We sought the biaxial strain in the (100) plane at which the Fermi velocity of Al2CuIr (P4/mmm) reached 6.701 ×10⁵ m/s to within 0.040 ×10⁵ m/s, using r2SCAN calculations in GPAW. The structures had been relaxed beforehand with PBE. Runs were possible only at -3, -2, -1 and 0 %.

The search began at -1 %, with a result of 6.534 ×10⁵ m/s. The value was below the target, and the direction was not yet known, so we tried -3 % next. This gave 5.823 ×10⁵ m/s. Since the step had gone in the wrong direction, we tried 0 % on the other side and obtained 6.718 ×10⁵ m/s. This was within the tolerance, and the search ended after three runs.